The band gap of Ga6SbAsP4 (Pm) is to reach 1.012 eV, within 0.020 eV, by a suitable choice of biaxial strain in the (001) plane. Calculations with GLLB-SC in GPAW find it. Before these calculations, the crystal structures were relaxed with PBEsol. The available settings are limited to -3.6, -2.4, -1.2 and 0 %.

Start at -2.4 %: the result is 0.761 eV. One run below the target fixes no direction, so a second is made at 0 %, giving 1.004 eV. Close enough to 1.012 eV, within the tolerance. Done.